Goal: an ionisation energy of 6.62 eV for GaAlN2 (P-4m2), within 0.02 eV, by adjusting the thickness of a film with (100) faces. All runs use PBE0@PBE in GPAW. The crystal structures used here had been relaxed beforehand with PBEsol. Calculations can be run at 4.7, 7.9, 11 and 14.1 Å, but not at values in between or beyond these.

I start at 7.9 Å, which gives 6.86 eV. That is too high, and one run does not tell me which way to go, so I make a second run at 11 Å. It gives 6.97 eV. Since the result moved away from the target, I go the other way, to 4.7 Å, and get 6.63 eV. With that, the target is met and no further runs are needed.